For Zn2Al3GaO8 (R-3m), we look for the share of Al replaced by In that brings the volume per atom to 10.838 Å³, allowing a tolerance of 0.100 Å³. Each run is a PBE calculation in VASP 6.6.1. For this question, results are available only for 0, 33.3, 66.7 and 100 %.

The first run, at 0 %, gives 10.028 Å³. Since the first run sat at an extreme setting and gave too low a value, only one direction is left to search. The next run used 66.7 %. It gave 11.776 Å³. A linear estimate from the last two runs points to about 31 %. The nearest setting we can use is 33.3 %, and it gives 10.888 Å³. The run at 33.3 % gives 10.888 Å³, close enough to 10.838 Å³, and the search ends after three runs.